PBEsol calculations in the unnamed plane-wave code locate the biaxial strain in the (010) plane that gives NiAuSn6Bi2 (C2) a volume per atom of 24.06 Å³, within 0.03 Å³. The available runs cover -2.25, -1.5, -0.75 and 0 % and no settings in between.

We start at 0 % and obtain 24.63 Å³. The current result is too high, and stretching a crystal usually gives it more volume. The search therefore tries −0.75 % next and obtains 24.43 Å³. The straight line through the two latest runs hits the target at about −2.14 %. We take −2.25 %, the nearest setting, and obtain 24.07 Å³. That meets the target of 24.06 Å³ within the tolerance, and the search stops.